**How to pick, from indium-doped crystals, a crystal with a chosen change in volume per atom**

Our question: among 9 indium-doped crystals, which one has a change in volume per atom of 0.719 %, to within 0.090 %? Each candidate is calculated separately with r2SCAN in the unnamed code. The following table collects the distance to the site's neighbours of each candidate from earlier calculations.

```
candidate   crystal structure                      defect  mean distance to neighbours (Å)
CdSe                rock salt  In-doped, cell of 54 atoms                           2.7979
ZnCu2GeTe4                I-4  In-doped, cell of 40 atoms                           2.7903
W4Si7Ge                  Amm2  In-doped, cell of 36 atoms                           2.7118
KHgAs                P6_3/mmc  In-doped, cell of 24 atoms                           2.6368
GeSn                     P3m1  In-doped, cell of 24 atoms                           2.7155
LiAg2Sn               Heusler  In-doped, cell of 32 atoms                           2.8469
Mg2PN3                 Cmc2_1  In-doped, cell of 48 atoms                           2.3215
SrCuO2                 P4/mmm  In-doped, cell of 32 atoms                           2.0712
Ga6Sb2AsP3                 C2  In-doped, cell of 36 atoms                           2.6399
```

Earlier results for indium-doped crystals show that those with a larger distance to the site's neighbours mostly have a smaller change in volume per atom. We can use this to guide our choice.

To begin, we take In-doped Ga6Sb2AsP3, which gives 1.260 %. The result is above the target. Following the rule of thumb, we move to a larger distance to the site's neighbours and choose In-doped ZnCu2GeTe4 (2.7903 Å), which gives 0.693 %. This crystal matches the target closely enough, and the search is complete.